This search looks for the strain along [100] under uniaxial stress that gives Mg3ZnO4 (Pmmm) a density of 4.50 g/cm³, within 0.01 g/cm³. All runs use PET-MAD-S 1.6 in UPET 0.3.1. The choice is limited to -3, -2, -1 and 0 %. Runs at other settings are not possible.

The first run is at 0 %. It gives 4.47 g/cm³. Stretching a crystal usually lowers its density. The value so far is too low. So -2 % is tried next. It gives 4.53 g/cm³. Drawing a straight line through the two latest runs points to about -1.0 %. So the next run is at -1 %, which gives 4.50 g/cm³. The target was 4.50 g/cm³. This result is within the tolerance. No further runs are needed.